Finding the strain along [11-20] under uniaxial stress that gives BaSrTe2 (R-3m) a chosen density

For BaSrTe2 (R-3m), a density of 5.099 g/cm³ is targeted, with a tolerance of 0.004 g/cm³. The strain along [11-20] under uniaxial stress is varied, and each setting is calculated with PBEsol in the unnamed code. Each calculation must use one of the settings -1.5, 0, +1.5 and +3 %. Settings outside this list are not available.

The initial setting is 0 %. It gives 5.130 g/cm³.

The value obtained so far was too high. It is known that stretching a crystal usually lowers its density. The next run therefore used +1.5 %, on the side this points to. It gave 5.100 g/cm³. This value is within the tolerance. The search ends after two runs.